# Selecting from crystals that contain yttrium by volume per atom

This search covers 12 crystals that contain yttrium, and the aim is a volume per atom of 27.54 Å³ within 0.10 Å³. Candidates are calculated one by one with MACE-MPA-0 in MACE 0.3.16.

Already known for all candidates, the mean atomic mass is listed below.

```
candidate          mean atomic mass (u)
YNbO4 (P2_1/c)                       41
YNi5 (P6/mmm)                        64
Y3TaO7 (Cmcm)                        51
LaYAl2O6 (P3m1)                      38
YVO4 (I4_1/amd)                      34
LuYSc2O6 (R3)                        45
YSc2Al2GaN6 (C2)                     32
YAlCo3Si (P-6m2)                     53
Y2Si2O7 (P2_1/c)                     31
BaYCuRuO5 (P4mm)                     52
Y2ScCu3O6 (C2/m)                     42
Y4BiSbS4 (P4/mmm)                    81
```

Guiding the choice is a trend seen in earlier results for crystals that contain yttrium, where a higher mean atomic mass mostly goes with a larger volume per atom.

The search opens with BaYCuRuO5, which gives 13.40 Å³.

Since the result is below the target, the next candidate has a higher mean atomic mass. The choice is Y4BiSbS4 (81 u), which gives 27.49 Å³.

Its value matches the target of 27.54 Å³ within the tolerance, so the search ends here.